This search looks among 9 crystals of three elements for one whose density of states near the Fermi level equals 0.168 states/eV per atom, within 0.010 states/eV per atom. Candidates are calculated one after the other with PW91 in ABINIT 10.8.3. The mean atomic mass of each candidate is already known and is listed below.

```
candidate	mean atomic mass (u)
MgCuSb (half-Heusler)	70
WSiC2 (R3m)	59
MgCuSn (half-Heusler)	69
MoSiC2 (R3m)	37
TiWSi2 (P-6m2)	72
AlAgTe2 (P-3m1)	98
MgCuBi (half-Heusler)	99
LuAuSn (half-Heusler)	164
TiMoSi2 (P-6m2)	50
```

Earlier results for crystals of three elements show that those with a higher mean atomic mass mostly have a lower density of states near the Fermi level. The next candidate is chosen with this in mind. The search begins with MoSiC2, which gives 0.399 states/eV per atom. The result is above the target. The search therefore moves to a crystal with a higher mean atomic mass, AlAgTe2 (98 u), which gives 0.167 states/eV per atom. The search is complete after two runs, because this crystal matches the target within the tolerance.